Among 11 crystals of space group R-3m, one with a maximum zone-centre phonon frequency without LO shift of 176 cm⁻¹ within 10 cm⁻¹ is sought. Candidates are calculated one after another using MACE-MPA-0 in MACE. The mean atomic mass of each candidate is already known and is listed below.

\begin{tabular}{lr}
\hline
candidate & mean atomic mass (u) \\
\hline
VMoN2 & 43.7 \\
NiRu & 79.9 \\
Hf2Al3Ir & 105.0 \\
SrCN2 & 31.9 \\
MnCoNi6 & 58.3 \\
NaScO2 & 25.0 \\
CdSi2 & 56.2 \\
Zr5P3C2 & 57.3 \\
TiAl3Co3Mo & 50.2 \\
Zr5C2N3 & 52.2 \\
Cu3Pd3Sn2 & 93.4 \\
\hline
\end{tabular}

Earlier calculations on crystals of space group R-3m indicate that mean atomic mass and maximum zone-centre phonon frequency without LO shift mostly move in opposite directions: a higher mean atomic mass usually accompanies a lower maximum zone-centre phonon frequency without LO shift. The candidates are chosen accordingly. The first candidate is TiAl3Co3Mo, with a maximum zone-centre phonon frequency without LO shift of 381 cm⁻¹. The value lies above the target. The search therefore moves to MnCoNi6, with a higher mean atomic mass of 58.3 u, and obtains 237 cm⁻¹. A result above the target calls for a crystal with a higher mean atomic mass. The next candidate, NiRu (79.9 u), gives 174 cm⁻¹. The result matches the target of 176 cm⁻¹ within the tolerance, so this is the crystal that was looked for.